Among 12 crystals that contain tellurium, the aim is to find one whose density is 10.18 g/cm³, within 0.20 g/cm³. Each candidate is calculated in turn with PBE+D3(BJ) using the unnamed code. Below, each candidate is listed with its mean atomic mass, which is known beforehand.

| candidate | structure | mean atomic mass (u) |
|---|---|---|
| MoTe2 | P-6m2 | 117.0 |
| SnTe | R3m | 123.2 |
| AlTlTeO2 | R3m | 78.2 |
| Sn8TeSe7 | Pm | 101.9 |
| MoTe2 | P6_3/mmc | 117.0 |
| PdTe | NiAs type | 117.0 |
| Tl2Te2O | P-3m1 | 136.0 |
| HgTe | rock salt | 164.1 |
| Na3TeH | Pm-3m | 39.5 |
| Ti2PTe2 | P-3m1 | 76.4 |
| SnSb2Te4 | R-3m | 124.7 |
| PtTe2 | CdI2 type | 150.1 |

Among crystals that contain tellurium, a higher mean atomic mass has mostly gone with a higher density in earlier results, and the search uses this as a guide. For the first candidate, MoTe2 (P6_3/mmc), the result is 8.04 g/cm³. That is too low, so a crystal with a higher mean atomic mass comes next: PtTe2, whose mean atomic mass is 150.1 u. It gives 10.32 g/cm³. That matches the target of 10.18 g/cm³, and the search stops with this crystal.